## Screening crystals that contain selenium for a chosen minimum direct gap

We seek a crystal among 13 crystals that contain selenium with a minimum direct gap of 2.56 eV, within 0.08 eV. The minimum direct gap is computed for one candidate at a time. The calculations use PBEsol in VASP. Below, each candidate appears with its known mean atomic mass.

```
candidate	mean atomic mass (u)
Hf2Sn2SeS7 (P1)	74.82
SrSe2 (I4/mcm)	81.85
Rb4TiSe4 (P-43m)	78.40
BaSeO (Cc)	77.43
Cd5TeSe4 (I-4m2)	100.55
Mg4Te3Se (P-43m)	69.87
LuVSe4 (I4_1/amd)	90.30
Na4Mg2SeS3 (Fmm2)	31.57
ZnAl2Se4 (spinel)	62.18
KAu3Se2 (P-3m1)	131.32
MgPb2Se2S (Immm)	104.78
Mg6Cd2SeS7 (Cm)	42.13
P2Se5 (Fdd2)	65.26
```

The choice rests on earlier results for crystals that contain selenium. There, a higher mean atomic mass mostly comes with a smaller minimum direct gap.

1. First candidate: P2Se5, with a minimum direct gap of 0.52 eV.
2. The value is too low. We choose Mg6Cd2SeS7, whose mean atomic mass is lower, at 42.13 u. It returns 2.23 eV.
3. A linear estimate asks for a mean atomic mass of about 37.67 u. Of the remaining crystals, Na4Mg2SeS3 is nearest, with 31.57 u. This gives 2.56 eV.

This crystal is the one we were looking for. The search ends.